For NaLiS2 (P3m1), the biaxial strain in the (0001) plane is adjusted until the calculated mean nearest-neighbour distance lies within 0.0010 Å of 2.4452 Å. All runs use PBEsol in Quantum ESPRESSO 7.5. Calculations are available only at the following settings: 0, +0.5, +1 and +1.5 %.

The search begins at 0 %, where the value obtained is 2.4434 Å. Present result: too low. Relevant relation: stretching a crystal usually moves its atoms apart. Next setting: +0.5 %. Result at +0.5 %: 2.4483 Å. No available setting meets the tolerance. The target 2.4452 Å lies between the results for 0 % and +0.5 %, which are neighbouring settings, but neither result is close enough. The closer of the two is 0 %, with 2.4434 Å. Linear interpolation between the two results reaches the target at about +0.18 %.